TiAl3O6 (R3): the share of Al replaced by Ga that gives a lattice parameter a of 4.899 Å within 0.010 Å is sought. Each run uses PBEsol in VASP 6.6.1. The available settings are 0, 33.3, 66.7 and 100 %, and no others can be run.

Starting at 100 %: 5.057 Å. Too high on the first run, which already used an extreme setting. The search can only continue on the opposite side. 33.3 % gives 4.937 Å. The last two runs put the target at about 12 % on a straight line. The closest setting, 0 %, gives 4.874 Å. 0 % and 33.3 % are adjacent settings whose results enclose 4.899 Å. Neither is within tolerance, so the search stops without a match. 0 % is nearer, at 4.874 Å. By linear interpolation the target would be reached at about 13 %.